Here we have 9 crystals of space group P4/mmm that contain gold, and we want the one whose electron–phonon coupling constant is 0.56, give or take 0.01. The electron–phonon coupling constant of each candidate gets calculated with PBEsol in the unnamed plane-wave code, one after the other. The table below lists the Fermi velocity of each candidate, known from earlier calculations.

| candidate | mean Fermi velocity (×10⁵ m/s) |
|---|---|
| NbAu3 | 6.2 |
| InAuPd2 | 6.4 |
| InAu2Pd | 6.8 |
| TaAu3 | 6.7 |
| AgAu2Sn | 10.1 |
| InCuAu2 | 11.8 |
| AuPd | 5.1 |
| InNiAu2 | 5.3 |
| AgAu | 11.8 |

Because earlier results for crystals of space group P4/mmm that contain gold show a higher Fermi velocity mostly paired with a larger electron–phonon coupling constant, the Fermi velocity guides which candidate to try.

Starting with NbAu3, we get an electron–phonon coupling constant of 0.38.

The result lies below the target. The next candidate therefore has a higher Fermi velocity, namely AgAu2Sn at 10.1 ×10⁵ m/s, and gives 0.47.

This undershoots. The search turns to InCuAu2, whose Fermi velocity is higher at 11.8 ×10⁵ m/s. The result is 0.56.

This is the crystal that meets 0.56, and we stop.